Which of the crystals of space group P2_1/c reaches the wanted minimum direct gap?

We calculate the minimum direct gap of 8 crystals of space group P2_1/c one by one with HSE06@PBE in GPAW until one reaches 4.93 eV within 0.20 eV. Before these calculations, r2SCAN relaxes all crystal structures.

Each candidate comes with a known mean atomic mass, listed below.

```
candidate,mean atomic mass (u)
LaYAl2O6,37.8
RbBSe3,66.6
Pb2O3,92.5
Ge2O3,38.7
Sn2O3,57.1
KSb,80.4
Sr2TaInO6,56.7
Li2SO4,15.7
```

For crystals of space group P2_1/c, earlier results show that the minimum direct gap mostly falls as the mean atomic mass rises, with a higher mean atomic mass giving a smaller minimum direct gap. This steers the search. The first candidate is KSb, and its minimum direct gap comes out at 1.14 eV. The last value lies below the target, so the next candidate needs a lower mean atomic mass. We choose Ge2O3 (38.7 u), which gives 2.90 eV. We are below the target and move to a lower mean atomic mass: Li2SO4, at 15.7 u, yields 8.16 eV. A linear estimate from the last two results suggests a mean atomic mass of roughly 29.8 u. The closest remaining candidate is LaYAl2O6, with 37.8 u, whose calculation yielded 5.03 eV. With this result the crystal matches 4.93 eV, and the search stops after four runs.